### Search over strain along [001] under uniaxial stress for the minimum direct gap of Y2Si2O7 (C2/m)

The strain along [001] under uniaxial stress giving Y2Si2O7 (C2/m) a minimum direct gap of 5.441 eV (within 0.005 eV) is sought. Each run uses r2SCAN in VASP. Runs are available only at 0, +1, +2 and +3 %.

Run 1, at +1 %: 5.480 eV.

To see which way to go from a value that is too high, run at 0 %. It gives 5.443 eV. This is within the tolerance around the target of 5.441 eV, so the search ends here after two runs.